Finding the biaxial strain in the (001) plane that gives SnO2 (rutile) a target band gap

The task is to find the biaxial strain in the (001) plane that gives SnO2 (rutile) a band gap of 1.922 eV, to within 0.020 eV. The runs use G0W0@PBE in ABINIT 10.8.3. All structures were taken after a relaxation with PBE. Calculations are available only at the following settings: -1, 0, +1 and +2 %.

The first run, at 0 %, gives 1.806 eV. This is too low, and one run does not show which way to go. A second run at +1 % gives 1.707 eV. A straight line through the last two runs reaches the target at about −1.2 %. The nearest available setting is −1 %, which gives 1.925 eV. Here the result meets the tolerance, and the search ends.